## Screening of chlorine-doped crystals for a chosen change in volume per atom

Using the unnamed code with PBEsol, the change in volume per atom was computed candidate by candidate to find which of 9 chlorine-doped crystals comes to 2.335 % within 0.100 %. Earlier calculations provide the distance to the site's neighbours of each candidate, as given in the table below.

| candidate | crystal structure | defect | mean distance to neighbours (Å) |
|---|---|---|---|
| ThO2 | I4/mmm | Cl-doped, −2% biaxial strain in the (001) plane, cell of 24 atoms | 2.5586 |
| Cd5Te2SeS2 | R3m | Cl-doped, cell of 30 atoms | 2.8236 |
| SrTiO3 | cubic perovskite | Cl-doped, cell of 40 atoms | 2.2432 |
| K6Si2O7 | P2_1/c | Cl-doped, cell of 30 atoms | 2.3544 |
| Ni2SiO4 | spinel | Cl-doped, cell of 28 atoms | 2.1429 |
| Ba2ZrTiO6 | Fm-3m | Cl-doped, cell of 40 atoms | 2.3350 |
| InAs | zinc blende | Cl-doped, cell of 32 atoms | 2.8451 |
| Hf2TiNbC4 | C2/m | Cl-doped, cell of 32 atoms | 2.4761 |
| GaInS2 | Pmn2_1 | Cl-doped, cell of 32 atoms | 2.6862 |

In earlier results for chlorine-doped crystals, a larger distance to the site's neighbours usually came with a smaller change in volume per atom. Candidates were selected with this in mind. To begin, Cl-doped Ni2SiO4 is taken, giving a change in volume per atom of 4.758 %. The value lies above the target. The search therefore moves to Cl-doped K6Si2O7, whose distance to the site's neighbours of 2.3544 Å is larger, and obtains 7.689 %. This step, to Cl-doped K6Si2O7, took the result away from the target despite the rule of thumb, and the distance to the site's neighbours is therefore not all that matters. As the value is above the target, Cl-doped InAs is chosen next for its larger distance to the site's neighbours of 2.8451 Å, and it gives 2.321 %. Because this result lies within the tolerance, this crystal is the one sought, identified after three runs.